### The share of Ni replaced by Al at which Ni (fcc) reaches a given density of states near the Fermi level

Task: find the share of Ni replaced by Al at which Ni (fcc) has a density of states near the Fermi level of 0.50 states/eV per atom, within 0.03 states/eV per atom. The runs use PBE in CP2K. The choice of setting is limited to 0, 25, 75 and 100 %.

The calculation at 0 % comes first. It gives 1.50 states/eV per atom. The first value was too high, and it came from an end setting. Only one direction is open. The next run uses 25 % and gives 0.83 states/eV per atom.

The value moved toward the target but did not reach it. A run further on, at 75 %, gives 0.48 states/eV per atom. This meets the target 0.50 states/eV per atom. No further runs are needed.

The table below lists all runs in the order in which they were made.

| share replaced (%) | DOS within 0.4 eV of the Fermi level (states/eV per atom) |
|---|---|
| 0 | 1.50 |
| 25 | 0.83 |
| 75 | 0.48 |